### Selection from crystals of three elements by minimum direct gap

One candidate at a time, the minimum direct gap of 13 crystals of three elements is calculated with LDA in GPAW until one comes to 3.1 eV, within 0.1 eV. Before these calculations, all structures were relaxed with PBEsol. Each candidate's mean atomic mass is available in advance, as listed here.

| candidate | structure | mean atomic mass (u) |
|---|---|---|
| Al3SbP2 | Imm2 | 44.1 |
| La2WO6 | Ccce | 62.0 |
| MgZn3O4 | P3m1 | 35.6 |
| ZnCN2 | I-42d | 26.4 |
| MgZnSe2 | Cm | 61.9 |
| ZnBeS2 | R3m | 34.6 |
| Zn3Se2S | Cmc2_1 | 64.4 |
| Na2SO4 | Cmcm | 20.3 |
| Mg3ZnO4 | Cmmm | 25.3 |
| Al5GaN6 | P3m1 | 24.1 |
| AlGa2As3 | Cm | 65.2 |
| PbZrO3 | I4/mcm | 69.3 |
| Zr3HfO8 | Pmm2 | 48.3 |

Earlier results for crystals of three elements show that those with a higher mean atomic mass mostly have a smaller minimum direct gap. This guides the choice.

The first candidate is Na2SO4, with a calculated minimum direct gap of 5.1 eV. To bring the value down, Al3SbP2 is taken next, with a higher mean atomic mass of 44.1 u. It gives 0.7 eV. Joining the last two results by a straight line, the target corresponds to a mean atomic mass near 31.1 u. Next is ZnBeS2, at 34.6 u, giving 3.1 eV. The target value 3.1 eV is met by this crystal, and the search stops.